We ask at which strain along [010] under uniaxial stress the transverse strain of NbB (Cmcm) reaches -0.191 %, within 0.020 %. We answer this with PBEsol calculations in the unnamed code. Calculations are available only at -1, -0.5, +0.5 and +1 %.

At -0.5 %, the first calculation yields 0.096 %. The result to date is too high. The next step follows from the fact that a crystal that is stretched in one direction usually shrinks across it. Setting +0.5 % gives -0.095 %. A straight line through the last two runs reaches the target near +1.00 %. The nearest available setting is +1 %. It gives -0.191 %. This agrees with the target within the tolerance, and the search ends.